**Reaching a target minimum direct gap for SiSn3O8 (R-3) by adjusting the biaxial strain in the (0001) plane**

The target is a minimum direct gap of 1.30 eV for SiSn3O8 (R-3). A deviation of up to 0.01 eV is acceptable. We change the biaxial strain in the (0001) plane and calculate with PBE in GPAW. Keep in mind how the structures were prepared. They were relaxed earlier with PBEsol. Only the following settings can be chosen for a run: -1, -0.5, 0, +0.5 and +1 %.

The first run is at 0 %. It gives 1.44 eV. The target is lower than this. With only one run, the direction is unknown. So we also calculate at +1 %, which yields 1.30 eV. The result at +1 % is 1.30 eV. That lies within the tolerance. The search ends here.